For Cd2TeSe (P3m1) we seek the thickness of a film with (11-20) faces that brings its mean nearest-neighbour distance to 2.6452 Å, allowing a tolerance of 0.0020 Å. The calculations are run with PBE in GPAW. Runs are available at 4.5, 6.8, 9.1 and 11.3 Å only, so the answer must be sought among these settings.

Starting at 11.3 Å, the result is 2.6866 Å.

The opening run, at an extreme setting, gave too high a value. That leaves settings on a single side. Next is 6.8 Å, with a result of 2.6740 Å.

Not far enough yet, although the direction is right. A run further on, at 4.5 Å, returns 2.6450 Å.

This is within the tolerance, so the search stops here.